# Which of the crystals that contain lithium has the required Young's modulus

The aim is to find, among 13 crystals that contain lithium, one with a Young's modulus of 127.71 GPa to within 4.00 GPa. Each candidate was calculated in turn with MACE-MPA-0 in MACE.

Earlier calculations give the volume per atom of each candidate:

| candidate | structure | volume per atom (Å³) |
|---|---|---|
| Li3GaMo2As2O14 | P-1 | 11.972 |
| Ca3Li3SbAsP | P-6 | 21.875 |
| Li4SiO4 | Cmcm | 9.470 |
| LiAu7O4 | C2/m | 17.341 |
| LiPb | CsCl type | 22.850 |
| Na2Li2B2O5 | P1 | 10.688 |
| LiGaNi3Cu3 | Amm2 | 11.723 |
| NaLiNb2O6 | Cmmm | 12.146 |
| LiAu2Sn2Pb | R3m | 25.026 |
| Li2CoSnS4 | I-42m | 21.074 |
| LiCuO2 | R-3m | 8.924 |
| Li2GaInS4 | I-4 | 22.001 |
| Li7InO4 | Pmmm | 11.559 |

Among earlier results for crystals that contain lithium, those with a larger volume per atom mostly have a lower Young's modulus, which guides the choice here. The first candidate is Li3GaMo2As2O14, with a Young's modulus of 93.17 GPa. Too low. A smaller volume per atom should help, so LiCuO2 (8.924 Å³) comes next, giving 129.87 GPa. So this is the one, and the search is complete after two runs.